Which of 11 crystals of the Cu3Au type has a lattice parameter a of 3.447 Å, within 0.050 Å? We calculate the lattice parameter a with AM05 in SIESTA 5.4.2, one candidate at a time. Below we list the mean atomic mass of the candidates, known beforehand.

| candidate | mean atomic mass (u) |
|---|---|
| ZnPt3 | 162.66 |
| BaPb3 | 189.73 |
| Fe3Ni | 56.56 |
| TaAg3 | 126.14 |
| Cu3Au | 96.90 |
| MgAu3 | 153.80 |
| LaSn3 | 123.76 |
| VZn3 | 61.77 |
| NaPb3 | 161.15 |
| NbCo3 | 67.43 |
| NaCd3 | 90.06 |

Earlier results for crystals of the Cu3Au type show that those with a higher mean atomic mass mostly have a larger lattice parameter a. We use this to guide the choice. The first candidate is NaPb3. It gives 4.893 Å. The value is too high. Next comes Fe3Ni, whose mean atomic mass of 56.56 u is lower, and it gives 3.470 Å. The result lies within the tolerance of the target, which makes this the crystal we seek.